Which of the crystals that contain germanium has the effective hole mass we want

Here there are 10 crystals that contain germanium, and the goal is the one whose effective hole mass comes to 2.1 mₑ, within 0.1 mₑ. Each candidate is calculated separately with r2SCAN-L, using VASP. The earlier calculations give us the band gap of every candidate, as the table shows:

| candidate | structure | band gap (eV) |
|---|---|---|
| Ge3Se4O2 | P1 | 1.43 |
| In2Ge2O7 | C2/m | 2.24 |
| Ti2SiGeO8 | I-4m2 | 2.74 |
| MgZnGe2As4 | I-4 | 0.59 |
| ZrPtGe | half-Heusler | 1.20 |
| GeS2 | P4_12_12 | 1.92 |
| SiGeSn2O8 | I-4m2 | 1.96 |
| MgGeAsP | I2_12_12_1 | 1.49 |
| GeSe2 | P4_12_12 | 1.20 |
| GeTe2 | P4_12_12 | 0.54 |

What guides the choice is a trend in earlier results for crystals that contain germanium: where the band gap is larger, the effective hole mass is mostly larger too. The first candidate is ZrPtGe, with an effective hole mass of 0.4 mₑ. We're below the target, so we pick Ti2SiGeO8, whose band gap of 2.74 eV is larger. That gives 2.1 mₑ. This is the one we wanted, and the search ends after two runs.